Setting the maximum atomic spin moment of V2Se3S (P3m1) by adjustment of biaxial strain in the (0001) plane

This memo describes a search for the biaxial strain in the (0001) plane at which V2Se3S (P3m1) has a maximum atomic spin moment of 0.777 μB, with a tolerance of 0.006 μB. The calculations use PBE+D3(BJ) in GPAW. Calculations are available only at the following settings: -2, -1, 0, +1 and +2 %.

At +2 %, the initial run gives 0.853 μB. The opening run was placed at the end of the range and returned a value above the target. This leaves candidate settings on one side only. The run at 0 % follows and yields 0.810 μB. Using a linear estimate from the last two runs, the target lies at about -1.5 %. The nearest available setting, -2 %, gives 0.727 μB. From a straight line through the previous two points, the target should be reached at roughly -0.8 %. The next run, at -1 %, gives 0.774 μB. This satisfies the tolerance, and the search is concluded.